GaInP2 (P-4m2): matching a target band gap through the biaxial strain in the (001) plane

We searched for the biaxial strain in the (001) plane at which GaInP2 (P-4m2) had a band gap of 0.679 eV, allowing a deviation of 0.020 eV. All runs used LDA (VWN) in FLEUR. All structures had been relaxed with PBEsol before we ran the calculations described here. We could only run calculations at -1.5, 0, +1.5 and +3 %, so we limited the search to these settings.

We began with a run at 0 %, which gave 0.793 eV. The result was too high. With only one point we could not know which way to go, so a second run at +3 % followed. It gave 0.623 eV. The last two runs defined a straight line, which met the target at about +2.0 %. We chose +1.5 % as the nearest setting, and it gave 0.732 eV. Neither +1.5 % nor +3 % gave a result within the tolerance, although the target of 0.679 eV fell between them, and no setting lay between these two. The best we could do was +1.5 %, at 0.732 eV. Drawing a straight line between the two results, we estimated that the target would be reached at about +2.2 %.